Problem: at which pressure does the lattice parameter c of Sc2Ge3Te3Se3 (C2/m) reach 8.12 Å, to within 0.01 Å? We answer this with PBE calculations in the unnamed plane-wave code. Keep in mind that calculations are available only at 0, 0.5, 1 and 1.5 GPa, so the answer has to be one of these settings.

The calculation at 0 GPa comes out at 8.14 Å.

So far the result is too high. Recall that pressure usually shortens the lattice parameters. Following that, we try 0.5 GPa next and obtain 8.12 Å.

This meets the target of 8.12 Å within the tolerance, so no further runs are needed.